**Finding the strain along [1-100] under uniaxial stress at which SiO2 (P3_221) reaches a target volume per atom**

For SiO2 (P3_221), which strain along [1-100] under uniaxial stress brings the volume per atom to 13.05 Å³? We accept a result within 0.03 Å³. Calculations are done with PET-OMAD-S, using UPET. Runs are possible only at -3, -1.5, 0, +1.5 and +3 %.

Starting at 0 % gives 12.90 Å³. We try +3 % next, because the value is too low and stretching a crystal usually gives it more volume. The run gives 13.18 Å³. From the last two runs, a linear estimate gives about +1.6 %. The closest setting we can use is +1.5 %. This gives 13.05 Å³. This meets the target of 13.05 Å³. The search took three runs.